The aim of this numerical experiment is to find the biaxial strain in the (0001) plane at which the maximum zone-centre phonon frequency without LO shift of BN (P-6m2) reaches 1337.86 cm⁻¹, within 10.00 cm⁻¹, using r2SCAN+rVV10 calculations in VASP 6.6.1. Only the settings -1, 0, +1 and +2 % are admissible in the runs, which means that the search proceeds over these values alone.

Starting at +1 %, we obtain 1312.37 cm⁻¹. This value is too low, and since a single run does not show which way to go, a second run is made at -1 %. It gives 1423.27 cm⁻¹. The results at -1 % and +1 % lie on opposite sides of the target. We therefore try 0 %, in between, and obtain 1367.02 cm⁻¹. No setting reaches the target of 1337.86 cm⁻¹ within the tolerance. The results for the neighbouring settings 0 % and +1 % lie on either side of it, and +1 %, with 1312.37 cm⁻¹, is the closer one. A straight line through both results crosses the target at approximately +0.5 %.